**Locating the biaxial strain in the (0001) plane at which SrMg2N2 (P-3m1) attains a target mean nearest-neighbour distance**

At which biaxial strain in the (0001) plane does SrMg2N2 (P-3m1) attain a mean nearest-neighbour distance of 2.244 Å (tolerance 0.003 Å)? This is addressed with MACE-MPA-0+D3(BJ) calculations performed in MACE 0.3.16. Calculations are available only at the following settings: -3.6, -2.4, -1.2 and 0 %.

The first run, at 0 %, gives 2.262 Å. The result so far is too high. Given that stretching a crystal usually moves its atoms apart, −1.2 % is chosen next and yields 2.242 Å.

This meets the target of 2.244 Å within tolerance, and the search stops. Interpolating between the calculated points, 2.244 Å is reached at about −1.08 %.